### Solving for thickness of a film with (11-20) faces: the minimum direct gap of Mg4TeSeS2 (P3m1)

At which thickness of a film with (11-20) faces does the minimum direct gap of Mg4TeSeS2 (P3m1) reach 2.435 eV, within 0.040 eV? PBEsol calculations in VASP answer this. Runs are possible at 4.2, 6.3, 8.4 and 10.5 Å, and at no other setting.

The first run, at 10.5 Å, gives 2.267 eV.

We start at the end of the available settings, and the value comes out too low. The remaining settings all lie on one side, so we take 8.4 Å next and find 2.454 eV.

This matches the target 2.435 eV within the tolerance, so no further run is needed. The search uses two runs.